Which of 8 crystals that contain sulfur has a band gap of 0.900 eV, within 0.100 eV? The band gap is calculated with HSE03 in the unnamed code, one candidate at a time. Relaxation of the crystal structures was done first, with r2SCAN. Known values of the mean atomic mass for all candidates:

| candidate | mean atomic mass (u) |
|---|---|
| MgZn4S2O3 (Cm) | 40 |
| K2Na2H4SeS3 (Cm) | 25 |
| Cu2HgGeS4 (I-42m) | 66 |
| Ba3Zr2S7 (I4/mmm) | 68 |
| Li2SO4 (P2_1/c) | 16 |
| MgZn4S3O2 (Imm2) | 41 |
| MgZn4S4O (Imm2) | 43 |
| HfTiS4 (P-4m2) | 59 |

Earlier results for crystals that contain sulfur show that those with a higher mean atomic mass mostly have a smaller band gap. This guides the choice among the candidates. First comes MgZn4S3O2. Its band gap is 1.843 eV. This is too high, so the next candidate has a higher mean atomic mass: HfTiS4, at 59 u. It gives 0.870 eV. The result lies within the tolerance, so this crystal is the one sought. The search took two runs.